In this exercise, the pressure is varied until the lattice parameter c of ScGe2SbTe5 (P3m1) lies within 0.0200 Å of 16.4157 Å. The lattice parameter c is calculated with LDA in CP2K 2026.2. You may choose from 0, 2, 4 and 6 GPa, and no other settings are possible.

The search begins at 6 GPa, which gives 16.2842 Å. So far the result is too low, and it is known that pressure usually shortens the lattice parameters. The search therefore continues with 4 GPa and obtains 16.4078 Å. This result lies within the tolerance, and the search ends here.